At which thickness of a film with (11-20) faces does the surface energy of CdGeN2 (P3m1) come to 0.669 J/m², within 0.010 J/m²? I answered this with calculations using PET-OMAD-S in UPET 0.3.1. Only 4.9, 6.6, 8.2 and 9.8 Å can be used as settings.

The first run, at 9.8 Å, gives 0.609 J/m².

The value from the first run, taken at an end of the range, was too low. The settings left to try all lie on the same side of it. Of these, 8.2 Å is next, with a result of 0.668 J/m². That is close enough to the target of 0.669 J/m², and no further runs were needed.